We calculate the uniaxial stress of SrCaZr2O6 (I-42m) with rigid-ion Morse in LAMMPS 22 Jul 2025 at several values of the strain along [001] under uniaxial stress until it equals -4.2 GPa within 0.8 GPa. Runs are possible only at -2, -1, +1 and +2 %.

Start at +2 %, which gives 7.4 GPa.

Because more stretching needs more tensile stress, a value that is too high calls for -1 %. Result: -4.4 GPa.

This is within the tolerance of the target, so the search ends.

Between the runs, an interpolation puts exactly -4.2 GPa at about -0.95 %.